The aim is to identify which of 13 crystals of three elements has an energy of the first bright exciton of 5.2 eV within 0.1 eV. Candidates are calculated one after another with G0W0+BSE in VASP. The geometries are those obtained from an earlier relaxation with r2SCAN. For all candidates, the mean atomic mass is available in advance, as listed below.

```
candidate,structure,mean atomic mass (u)
ZrSnS4,I-4,56.36
MgV2O6,C2/m,24.69
MgTiO3,R3c,24.03
LiTaO3,R3c,47.18
Ca2MgO3,P-3m1,25.41
CaTiO3,R3c,27.19
Li2ZrF6,P-31m,24.34
LiYS2,I-42d,39.99
CaWO4,I4_1/a,47.99
TiZnO3,R-3,32.25
BaCN2,R-3m,44.34
BaWS4,I4_1/a,74.90
CdSbO3,R3,56.43
```

Among crystals of three elements, earlier results show that the energy of the first bright exciton is mostly lower where the mean atomic mass is higher. The candidates are chosen with this in mind.

The first candidate is TiZnO3, for which an energy of the first bright exciton of 4.9 eV is obtained. The last result falls short of the target. A candidate with a lower mean atomic mass is therefore calculated: CaTiO3 (27.19 u), which yields 4.6 eV. The result for CaTiO3 moved away from the target, contrary to the rule of thumb, which shows that the mean atomic mass is not the only factor. The search is continued. A lower mean atomic mass is sought in the next candidate because the last result lies below the target. This leads to MgTiO3, with 24.03 u, which gives 5.1 eV. The search ends here, since this crystal reaches the target of 5.2 eV within the tolerance after three runs.